This memo tracks a search: for CuAuHg2Si2 (F222), what pressure brings the lattice parameter a to 5.1159 Å within 0.0090 Å? Each run uses PBEsol in VASP. For this study, runs are limited to 0, 5, 10 and 15 GPa, with nothing in between.

Starting point: 0 GPa, which gives 5.3086 Å. So far the result is too high. We know that pressure usually shortens the lattice parameters, so that points to 5 GPa as the next setting. It gives 5.2322 Å. The last step went the right way but not far enough, so we go further, to 10 GPa. It gives 5.1719 Å. From the last two runs, a linear estimate lands at about 14.6 GPa. The closest setting we can use is 15 GPa. Result: 5.1209 Å. The search ends here, since this is within the tolerance. Total: four runs.